Crystals of space group R3m that contain iodine: looking for a given density of states near the Fermi level

Using PBE in VASP, we calculate the density of states near the Fermi level of candidates from a set of 8 crystals of space group R3m that contain iodine, one at a time, until one lies within 0.020 states/eV per atom of 0.576 states/eV per atom.

We already know the mean atomic mass of all candidates. Here it is:

```
candidate   mean atomic mass (u)
GeSb2P2I2                   90.3
Cs2RhI3Cl3                  95.1
Cs2IrI3Cl3                 105.0
PbSb2P2I2                  109.5
SnSb2P2I2                   96.9
ZnNiIN                      66.2
CrCuAsI                     79.3
NiAgAsI                     92.1
```

We can use a trend from earlier results here. For crystals of space group R3m that contain iodine, those with a higher mean atomic mass mostly also have a higher density of states near the Fermi level.

The first candidate is Cs2IrI3Cl3, and its density of states near the Fermi level comes out as 0.819 states/eV per atom. To bring the result down, we choose GeSb2P2I2, whose mean atomic mass of 90.3 u is lower. Its result is 0.579 states/eV per atom. Its value is close enough to 0.576 states/eV per atom, which makes it the crystal we wanted. The search took two runs.